Using PBE in VASP, runs on Mg2Sn (antifluorite) are made at several values of pressure until the density comes to 3.752 g/cm³, within 0.010 g/cm³. It should be recorded that runs were possible at 0, 1, 2 and 3 GPa and at no other settings.

The initial run at 0 GPa returned 3.519 g/cm³. Given that pressure raises the density, a value that is too low indicates on which side the next setting should lie. Accordingly, 2 GPa was chosen and gave 3.679 g/cm³. A linear estimate from the last two results places the target near 2.9 GPa. The run at 3 GPa, the closest setting available, gave 3.751 g/cm³. The target is thus met within the tolerance, and the search concludes.